The task is to find, among 12 bismuth-doped crystals, a crystal whose maximum gap near the Fermi level is 1.37 eV within 0.02 eV. Each candidate is calculated in turn with r2SCAN+rVV10, using VASP.

Earlier calculations give the distance to the site's neighbours of each candidate:

| candidate | crystal structure | defect | mean distance to neighbours (Å) |
|---|---|---|---|
| GeSb2Te3S | R3m | Bi-doped, cell of 28 atoms | 2.989 |
| Ga2TeSe | P6_3mc | Bi-doped, +0.8% biaxial strain in the (0001) plane, cell of 32 atoms | 2.707 |
| GeSb2Te4 | R3m | Bi-doped, cell of 28 atoms | 3.125 |
| PtS2 | CdI2 type | Bi-doped, cell of 27 atoms | 2.676 |
| TiSn2S6 | C2/m | Bi-doped, cell of 27 atoms | 2.687 |
| Al4TeSe2S | P3m1 | Bi-doped, cell of 32 atoms | 2.676 |
| Mo4Te5Se3 | Pm | Bi-doped, cell of 24 atoms | 2.871 |
| WTe2 | P6_3/mmc | Bi-doped, cell of 24 atoms | 2.863 |
| HfTiS4 | P-3m1 | Bi-doped, cell of 24 atoms | 2.966 |
| Ga2SeS | P-6m2 | Bi-doped, cell of 32 atoms | 2.675 |
| GeSnTeS | R3m | Bi-doped, cell of 28 atoms | 3.027 |
| GeSb4Te7 | P-3m1 | Bi-doped, cell of 48 atoms | 3.135 |

Guide for the search: in earlier results for bismuth-doped crystals, a larger distance to the site's neighbours mostly came with a smaller maximum gap near the Fermi level.

1. We start with Bi-doped Mo4Te5Se3 and obtain 0.81 eV.
2. The value falls short of the target. A crystal with a smaller distance to the site's neighbours is next, Bi-doped Ga2SeS with 2.675 Å, and it gives 1.38 eV.

Its value matches the target of 1.37 eV within the tolerance, so this is the crystal we were looking for.